At which pressure does the volume per atom of K2TeCl6 (Fm-3m) reach 27.7 Å³, to within 0.2 Å³? Calculations with r2SCAN in the unnamed plane-wave code can answer that. Here the choice is restricted: a run can be set up at 0, 1, 2 and 4 GPa, but nowhere else.

A first calculation is made at 2 GPa. It returns 26.6 Å³. It is well established that pressure lowers the volume per atom. Given that the current value is too low, 0 GPa is the natural next choice, and it yields 29.3 Å³.

Drawing a straight line through the last two results points to roughly 1.2 GPa. The closest setting on offer, 1 GPa, yields 27.7 Å³. This lands close enough to the target of 27.7 Å³, and the search stops there.